We want the minimum direct gap of ZnSe (zinc blende) to equal 2.763 eV, within 0.010 eV. The setting we vary is the thickness of a film with (110) faces. Each run is an HSE06@PBE calculation in GPAW. The structures used here were not relaxed with the same method. They were relaxed beforehand with r2SCAN. Only the following settings can be chosen for a run: 6, 8, 10 and 12 Å.

At 6 Å, the first calculation yields 2.921 eV. The first run sat at one end of the range of settings, and its result came out too high. That leaves settings on one side only. The next run, at 8 Å, gives 2.870 eV. We moved in the right direction, but not far enough. The next run is further on, at 12 Å. It gives 2.682 eV. The target lies between the results at 8 Å and 12 Å. So we try 10 Å, which lies between them. It gives 2.765 eV. This result is within the tolerance. No more runs are needed.